This section seeks, among 11 crystals of three elements, a crystal whose shear modulus equals 69.2 GPa to within 3.0 GPa, with each candidate calculated in turn using MACE-MPA-0+D3(BJ) as implemented in MACE.

Previous calculations supply the volume per atom of all candidates considered here, which are listed in the following table.

| candidate | structure | volume per atom (Å³) |
|---|---|---|
| CaHgO2 | R-3m | 17.44 |
| Bi4Se3S3 | C2/m | 27.01 |
| Cd3S3O10 | P2_1 | 13.65 |
| AlInO3 | R3c | 10.32 |
| InGeTe3 | R-3 | 30.43 |
| SrSnO3 | cubic perovskite | 13.62 |
| LiCoO2 | R-3m | 8.27 |
| As4S3O3 | C2 | 20.58 |
| NaLaTe2 | R-3m | 33.02 |
| Y2ZrO5 | C2/c | 14.51 |
| YAlN2 | P-4m2 | 13.89 |

Previous results for crystals of three elements suggest an opposing trend: where the volume per atom is larger, the shear modulus is mostly lower, and the search draws on this. Starting with YAlN2, the calculation gives a shear modulus of 25.8 GPa. The result lies below the target, so the next candidate should have a smaller volume per atom. This is LiCoO2, whose volume per atom is 8.27 Å³, and it yields 70.8 GPa. This crystal thus meets the target of 69.2 GPa, which concludes the search.